## Lattice parameter b of BiSCl (Pnma) as a function of share of Cl replaced by I

For BiSCl (Pnma), the share of Cl replaced by I is varied until the lattice parameter b reaches 4.0873 Å, within 0.0080 Å. Each value comes from PBE+D3(BJ) in Quantum ESPRESSO. Runs are only possible at the settings 0, 25, 50, 75 and 100 %.

Starting at 25 %, the result is 4.0384 Å.

That is too low, and one run does not show which way to go, so a second run is made at 50 %. It gives 4.0849 Å.

This is within tolerance: 50 % gives 4.0849 Å against a target of 4.0873 Å, after two runs.